Screening crystals that contain tin for a target longitudinal speed of sound

Out of 10 crystals that contain tin, one is sought whose longitudinal speed of sound equals 6.0 km/s within 0.1 km/s. The longitudinal speed of sound is computed candidate by candidate with PET-OMAD-S in UPET 0.3.1.

The following table gives the known mean atomic mass of each candidate.

| candidate | structure | mean atomic mass (u) |
|---|---|---|
| Sn4PbSe5 | I4/mmm | 107.7 |
| MgSnN2 | P3m1 | 42.8 |
| TiW2SnS8 | C2/m | 65.9 |
| Cd3SnSe4 | P4/mmm | 96.5 |
| Sc2ZnSnN4 | Pm | 41.3 |
| CuAuPdSn2 | P3m1 | 120.9 |
| Si5Sn2C | Cmm2 | 48.7 |
| Ta6SnSb | Pm-3 | 165.8 |
| InCuSn | P4mm | 99.0 |
| SrMg2InSn | I4mm | 74.0 |

In crystals that contain tin, the longitudinal speed of sound and the mean atomic mass have mostly varied in opposite directions in earlier results. The search relies on this tendency when choosing candidates. The search starts with Cd3SnSe4, which gives 3.8 km/s. The result is below the target. Moving to a lower mean atomic mass leads to MgSnN2, whose mean atomic mass is 42.8 u. The calculation gives 6.3 km/s. Fitting a straight line through the last two results points to a mean atomic mass of about 49.2 u. Si5Sn2C is the closest candidate left, at 48.7 u, and gives 6.0 km/s. This crystal is therefore the one sought, and the search ends.